Using VASP with r2SCAN, we change the pressure for Al2B3P2N3 (Cm) until its minimum direct gap lies within 0.01 eV of 1.66 eV. No setting other than 0, 5, 10, 15 and 20 GPa can be run.

At 0 GPa, the first result is 1.87 eV.

The first run used an end setting of the range and its result was too high, so only settings on one side remain. The next is 10 GPa, which gives 1.76 eV.

From a straight line through the last two points, the target lies at about 19.1 GPa. At 20 GPa, the nearest available setting, the run gives 1.66 eV.

That meets the target 1.66 eV within the tolerance. Search complete after three runs.